We want the biaxial strain in the (001) plane at which GeSnO4 (Cmmm) has an in-plane stress of -6.67 GPa, to within 0.60 GPa. To find it we run PBE in VASP at several settings. Runs are possible only at -2, -1, +1 and +2 %.

Starting point: +1 %, which gives 2.79 GPa.

The value so far is too high. Since more stretching needs more tensile stress, the next setting to try is -1 %, which gives -3.08 GPa.

A linear estimate from the last two runs points to about -2.2 %. We run at the closest available setting, -2 %, and get -6.46 GPa.

This is within the tolerance, and the search is complete after three runs.

The table below collects every run mentioned so far, kept in the order it was carried out.

| strain (%) | in-plane stress (GPa) |
|---|---|
| 1 | 2.79 |
| -1 | -3.08 |
| -2 | -6.46 |